Setting the mean nearest-neighbour distance of PbZrO3 (P4mm): a search over biaxial strain in the (001) plane

PbZrO3 (P4mm): the biaxial strain in the (001) plane is sought at which the mean nearest-neighbour distance equals 2.1170 Å within 0.0020 Å. Runs use PET-MAD-S 1.6 in UPET 0.3.1. The available settings are limited to -2, -1, 0, +1 and +2 %.

The search begins at 0 %, with a result of 2.1355 Å.

The result so far is too high, and stretching a crystal usually moves its atoms apart. This points to −2 %, which gives 2.1173 Å. The target is 2.1170 Å, and this result is within tolerance. The search ends after two runs.